## Finding the right pressure for the lattice parameter a of TcN (Pm-3m)

We looked for the pressure that brings the lattice parameter a of TcN (Pm-3m) to 4.033 Å, with a tolerance of 0.002 Å, using MACE-MPA-0 in MACE. Our choice was restricted to the settings we could actually run, which were 0, 1.5, 3 and 6 GPa.

At 0 GPa, the result is 4.051 Å. Our current value is too high. From physics we expect that pressure usually shortens the lattice parameters. Following that, we chose 1.5 GPa, and it gave 4.041 Å.

Drawing a straight line through the last two results puts the target near 2.7 GPa, so we ran the closest available setting, 3 GPa, and got 4.032 Å. This meets the target of 4.033 Å within the tolerance, which ends the search.